Which of 10 boron-doped crystals has a maximum gap near the Fermi level of 1.2 eV, within 0.2 eV? To find out, the maximum gap near the Fermi level is calculated with PBEsol in VASP 6.6.1, one candidate at a time.

The table shows the distance to the site's neighbours for every candidate, taken from earlier calculations.

| candidate | crystal structure | defect | mean distance to neighbours (Å) |
|---|---|---|---|
| Si3GeC4 | P3m1 | B-doped, cell of 32 atoms | 1.956 |
| SiC | P6_3mc | B-doped, −1.6% biaxial strain in the (0001) plane, cell of 32 atoms | 1.929 |
| Si3N4 | P31c | B-doped, cell of 28 atoms | 1.599 |
| Mg2SiGeN4 | P2_1 | B-doped, cell of 32 atoms | 1.608 |
| CaMgC2O6 | R-3 | B-doped, cell of 40 atoms | 1.365 |
| Al5InN6 | Cm | B-doped, cell of 24 atoms | 1.703 |
| SiGe | zinc blende | B-doped, cell of 32 atoms | 2.117 |
| SnO2 | P4_2/mnm | B-doped, cell of 24 atoms | 2.091 |
| Si5SnC6 | Cm | B-doped, cell of 24 atoms | 1.747 |
| Na2PdC2 | P-3m1 | B-doped, −2% biaxial strain in the (0001) plane, cell of 30 atoms | 1.399 |

Among boron-doped crystals, a larger distance to the site's neighbours has mostly gone with a smaller maximum gap near the Fermi level in earlier results, and the search uses this to pick candidates. We begin with B-doped Al5InN6. Its maximum gap near the Fermi level comes out as 2.5 eV. The result lies above the target. We move to a crystal with a larger distance to the site's neighbours, B-doped SiC (1.929 Å), and get 1.2 eV. This crystal meets the target, and the search stops here.